We want the strain along [100] under uniaxial stress at which the uniaxial stress of HfSnO4 (Cmmm) comes to 7.936 GPa, give or take 0.800 GPa, and we are finding it with PET-OMAD-S in UPET. The available settings are -2.4, -1.2, +1.2 and +2.4 %, and nothing in between can be run.

We started at +1.2 % and got 3.858 GPa. So far the result is too low. Since more stretching needs more tensile stress, we moved to +2.4 % next, and that gave 7.425 GPa. This meets the target of 7.936 GPa within the tolerance, and the search is finished.